For HfNbGe4 (F222), the biaxial strain in the (001) plane is sought at which the volume per atom comes to 16.38 Å³, within 0.08 Å³. Each run is a calculation with PET-MAD-S 1.6 in UPET. The set of settings at which calculations were possible is limited to -3, -1.5, 0, +1.5 and +3 %.

A first run is made at −3 %, giving 16.05 Å³. Given that the present result is too low, and given that stretching a crystal usually gives it more volume, the appropriate next setting is 0 %. It gives 16.77 Å³. A straight line through the preceding two runs meets the target at approximately −1.6 %. Since −1.5 % is the nearest setting available, the calculation is made there, giving 16.41 Å³. This lies within the tolerance around the target of 16.38 Å³, and the search ends after three runs.

A summary of all runs, in the sequence in which they were made, is provided below.

```
strain (%)  volume per atom (Å³)
−3                         16.05
0                          16.77
−1.5                       16.41
```